We search 12 crystals that contain silicon for a volume per atom of 20.9 Å³. The tolerance is 0.6 Å³. Candidates are calculated one at a time with PBEsol in GPAW 26.7.0. Each candidate's mean atomic mass is known in advance, as follows:

| candidate | structure | mean atomic mass (u) |
|---|---|---|
| CoNiPd2Si2Sn2 | Pm | 78.01 |
| Si7GeSn12 | Pm | 84.69 |
| TiVSiGe | Pmmn | 49.88 |
| Si2Ge3SnC6 | Cm | 38.74 |
| WSiC2 | P-4m2 | 58.99 |
| Ti3Nb3SiGe2 | P-62m | 66.18 |
| HfSiSn2O8 | C2/m | 47.67 |
| SiGePb | C2/m | 102.64 |
| ZrHfSiSe6 | P3m1 | 85.74 |
| SiO2 | P4_12_12 | 20.03 |
| Co3Pd3Si2Ge | P-6 | 69.43 |
| NiPdSi2 | Pmc2_1 | 55.32 |

The trend holds within crystals that contain silicon. Earlier results link a higher mean atomic mass to a larger volume per atom in most cases. So the mean atomic mass guides the choice.

The search begins with WSiC2, which gives 11.7 Å³.

The last result is too low. So the next candidate has a higher mean atomic mass: SiGePb, at 102.64 u. It gives 26.8 Å³.

The linear estimate from the last two results is a mean atomic mass of about 85.58 u. Among the remaining candidates, ZrHfSiSe6 is nearest, with 85.74 u. The result is 20.8 Å³.

This crystal is the one sought. The search took three runs.